Worked example: choosing from crystals that contain indium by minimum direct gap

Worked exercise: from a list of 8 crystals that contain indium, identify one with a minimum direct gap of 1.124 eV, give or take 0.070 eV. The calculations use HSE06@PBE in GPAW and are done one by one. Before these calculations were made, each structure was relaxed using r2SCAN. The known mean atomic masses of the candidates are these.

```
candidate,structure,mean atomic mass (u)
In2BN3,P6_3mc,47.1
InTlSe2,I4/mcm,119.3
AlInSe3,Cm,75.7
Al2InAs2P,I-4m2,58.3
InNO4,P3_121,32.1
KInS2,I4/mcm,54.5
MgIn4CdS8,F-43m,60.9
ZnIn2Se4,Aem2,87.3
```

Previous results for crystals that contain indium suggest that a higher mean atomic mass generally accompanies a smaller minimum direct gap. The choice of candidate is guided by this.

Take KInS2 first. Its calculated minimum direct gap is 3.192 eV. That is too high, so we turn to a crystal with a higher mean atomic mass: InTlSe2, whose mean atomic mass is 119.3 u. It gives 1.123 eV. This is the crystal we were looking for, so the search ends here.